The task is to find the biaxial strain in the (0001) plane that brings the minimum direct gap of ZnCd3S4 (P3m1) to 1.333 eV. A deviation of up to 0.006 eV is accepted. We use PBE in Quantum ESPRESSO 7.5. All structures were first relaxed with LDA. The calculations here used those structures. The calculations can be done at -2.4, -1.2, 0, +1.2 and +2.4 % only.

First, a run at +1.2 %. It gives 1.391 eV. This is too high. One run does not show which way to go. So a second run is made at 0 %. It gives 1.369 eV. The last two runs suggest, on a straight line, about -2.0 %. So the next run is at -2.4 %, the nearest setting. It gives 1.271 eV. Drawing a straight line through the last two results gives about -0.9 %. The run at -1.2 %, the nearest setting, yields 1.331 eV. The result lies within the tolerance. No further runs are needed.